**Minimum direct gap as a selection criterion for crystals of two elements**

The aim is to identify which of 10 crystals of two elements has a minimum direct gap of 3.29 eV, within 0.10 eV. The minimum direct gap is calculated for one candidate at a time, using LDA in GPAW 26.7.0. Values of the mean nearest-neighbour distance from earlier calculations are available for each candidate and are shown in the table below.

```
candidate  structure  mean nearest-neighbour distance (Å)
BAs         wurtzite                               2.0464
WO3           P4/nmm                               1.8043
MgC2          I4/mmm                               1.5548
Si3H           P-3m1                               1.9221
PdP2            Pa-3                               2.2426
LiC             Immm                               1.7011
SiO2             I-4                               1.6180
HfS2          P6_3mc                               2.5120
RuP4          P2_1/c                               2.2034
GeO2            Pa-3                               1.9114
```

Among crystals of two elements, a larger mean nearest-neighbour distance has mostly been found together with a smaller minimum direct gap in earlier results, and the search is directed accordingly.

RuP4 is taken as the first candidate. The calculated minimum direct gap is 0.77 eV. Being below the target, this result points to a crystal with a smaller mean nearest-neighbour distance. LiC, whose mean nearest-neighbour distance is 1.7011 Å, gives 3.32 eV. With this result the search is complete after two runs. The crystal matches 3.29 eV within the tolerance.